PBEsol calculations in VASP are used to find the strain along [111] under uniaxial stress at which Li2Te (antifluorite) has a mean nearest-neighbour distance of 2.771 Å, to within 0.001 Å. Only the settings -1.2, 0, +1.2 and +2.4 % are open for runs.

Initial setting 0 % gives 2.792 Å.

The last result is too high, and stretching a crystal usually moves its atoms apart. The next run therefore uses -1.2 % and gives 2.770 Å.

Within tolerance at -1.2 % (2.770 Å). Total: two runs.

Interpolated, the setting for exactly 2.771 Å is about -1.15 %.